Here is a search problem. For ZnAl2P2I2 (C2), at which biaxial strain in the (001) plane does the density come to 3.683 g/cm³ within 0.008 g/cm³? The runs use PBE in VASP. Only the settings -2, -1, 0, +1 and +2 % are open to us, so we work with these.

Our first try is at 0 %, and it comes out at 3.622 g/cm³. So far the result is too low. Here it helps that stretching a crystal usually lowers its density. Following that, we move to -2 %, which gives 3.707 g/cm³. Drawing a straight line through the last two points, we expect the target near -1.4 %. We run the closest setting, -1 %, and get 3.667 g/cm³. No setting meets the target. The neighbouring settings -2 % and -1 % give results on either side of 3.683 g/cm³, yet both miss the tolerance. Of the two, -1 % comes closest with 3.667 g/cm³. Drawing a straight line between them, we would expect the target at about -1.4 %.